The task is to find which of 11 films with (110) faces has an ionisation energy of 5.084 eV, within 0.100 eV. The ionisation energy is calculated for one candidate at a time with PBEsol in VASP. Values of mean nearest-neighbour distance for each candidate, from earlier calculations, are listed below.

| candidate | crystal structure | film | mean nearest-neighbour distance (Å) |
|---|---|---|---|
| AlCuTe2(110) | I-42d | 8.5 Å | 2.537 |
| BN(110) | – | 8 Å, B at the surface | 1.510 |
| AlAgS2(110) | I-42d | 8.0 Å | 2.278 |
| BPC2(110) | P222_1 | 11.4 Å | 1.646 |
| ZnS(110) | zinc blende | 15.2 Å | 2.290 |
| Cs2PtF6(110) | Fm-3m | 6.3 Å | 2.189 |
| LuPO4(110) | I4_1/amd | 9.6 Å | 1.663 |
| TiO2(110) | C2/m | 10.7 Å | 1.826 |
| InAgS2(110) | I-42d | 4.1 Å | 2.409 |
| HfSiO4(110) | I4_1/amd | 7.0 Å | 1.722 |
| GaBi(110) | – | 9 Å, Bi at the surface | 2.733 |

Earlier results show that ionisation energies of films with (110) faces mostly fall as their mean nearest-neighbour distances rise. The choice of candidates follows this.

For Cs2PtF6(110), the first candidate, the calculated ionisation energy is 6.460 eV.

The result exceeds the target. The next candidate has a larger mean nearest-neighbour distance: GaBi(110) (2.733 Å), which gives 4.052 eV.

Fitting a straight line to the last two points, the target corresponds to a mean nearest-neighbour distance near 2.500 Å. AlCuTe2(110), at 2.537 Å, is the nearest candidate left and yields 5.052 eV.

The crystal therefore matches the target, and no further candidates are needed.